# Screening crystals of space group I4/mmm that contain silicon for a chosen degree of spin polarisation near the Fermi level

The target is a degree of spin polarisation near the Fermi level of 24.00 %, within 2.00 %, among 9 crystals of space group I4/mmm that contain silicon. Each candidate is calculated separately with PBEsol in the unnamed plane-wave code. The table lists the volume per atom of each candidate from earlier calculations.

| candidate | volume per atom (Å³) |
|---|---|
| CeRu2Si2 | 16.6 |
| ThCo2Si2 | 15.2 |
| DyFe2Si2 | 14.3 |
| DyMn2Si2 | 15.0 |
| GdPt2Si2 | 16.9 |
| ErPt2Si2 | 16.7 |
| ThMn2Si2 | 16.0 |
| SmMn2Si2 | 15.6 |
| DyCo2Si2 | 14.1 |

Among crystals of space group I4/mmm that contain silicon, a larger volume per atom mostly goes with lower values of degree of spin polarisation near the Fermi level, according to earlier results. The search uses this. The first result, for DyFe2Si2, is 63.22 %. This is more than the target, which points toward a larger volume per atom. SmMn2Si2, with 15.6 Å³, gives 61.09 %. The value is too high, so GdPt2Si2 is tried next for its larger volume per atom of 16.9 Å³. It gives 13.73 %. By a straight line through the last two points, the target lies at a volume per atom near 16.6 Å³. The closest candidate left, CeRu2Si2 at 16.6 Å³, yields 23.06 %. This is the crystal that was looked for, and the search ends.